Here we search for one setting. What strain along [1-100] under uniaxial stress brings the density of CrFeB4 (P-6m2) to 5.466 g/cm³? We accept any result within 0.005 g/cm³. The runs use VASP 6.6.1 with PBEsol. The available settings are -2, -1, 0, +1 and +2 %. No values in between can be computed here.

We begin with a run at +2 %. It returns 5.386 g/cm³. So far the value is too low. Since stretching a crystal usually lowers its density, the search moves to +1 %. That run gives 5.409 g/cm³.

We moved toward the target but stopped short. The next run is at -1 %, further on. The result is 5.455 g/cm³. That step helped, but not enough. We take the next one in the same direction, to -2 %. It returns 5.480 g/cm³. Neither -2 % nor -1 % works. They are neighbouring settings, and the target of 5.466 g/cm³ lies between their results, but outside the tolerance of each. The best we can offer is -1 %, with 5.455 g/cm³. A straight line between the two points crosses the target at about -1.4 %.